### Adjusting biaxial strain in the (0001) plane to reach a set volume per atom for BaMg2Bi2 (P-3m1)

Search over the biaxial strain in the (0001) plane for BaMg2Bi2 (P-3m1), target volume per atom 32.541 Å³, tolerance 0.100 Å³. Method r2SCAN+rVV10, program VASP. The calculations can be done at -3, -1.5, 0, +1.5 and +3 % and at no other settings.

Starting at +3 %, the result is 35.341 Å³.

Current value: too high. Since stretching a crystal usually gives it more volume, the next setting is 0 %. Result: 33.940 Å³.

A straight line through the last two runs reaches the target at about −3.0 %. Nearest available setting −3 %: 32.524 Å³.

The target was 32.541 Å³, and this result is within tolerance. Done.

Each of the runs above appears in the following table, earliest first.

| strain (%) | volume per atom (Å³) |
|---|---|
| 3 | 35.341 |
| 0 | 33.940 |
| −3 | 32.524 |